The target is a band gap of 2.54 eV, within 0.07 eV, and the candidates are 15 crystals that contain selenium. Calculations with GLLB-SC in GPAW are run for one candidate after another. The calculations start from structures that were relaxed earlier with PBEsol. The mean atomic mass of each candidate is already known and is listed below.

```
candidate            mean atomic mass (u)
BePb4SeS4 (Cm)                     104.50
MgZn2Te2Se (Imm2)                   81.54
Be4Te3Se (P-43m)                    62.23
Cd3HgSeS3 (P3m1)                    89.12
Zn3HgSe2S2 (Amm2)                   77.35
Mg3HgSeS3 (P3m1)                    56.08
Pb2SeS (P-3m1)                     131.36
AlCuSe2 (I-42d)                     62.12
TiSn3Se2S6 (Cm)                     62.86
GeSnSeS3 (P1)                       61.08
Zn2Be2Te2SeS (P3m1)                 64.38
Zn6SeS5 (P3m1)                      52.63
Mg3ZnCd2Se6 (P1)                    69.75
MgCd2HgSe2S2 (Pm)                   83.97
ZrHfSe4 (P2_1/m)                    97.60
```

Among crystals that contain selenium, a higher mean atomic mass has mostly gone with a smaller band gap in earlier results. This trend guides the choice of candidates.

The search begins with MgCd2HgSe2S2, which gives 1.77 eV. The result is below the target. The search therefore moves to a crystal with a lower mean atomic mass, AlCuSe2 (62.12 u), which gives 2.52 eV. With this result inside the tolerance, the crystal is identified, and the workflow stops after two runs.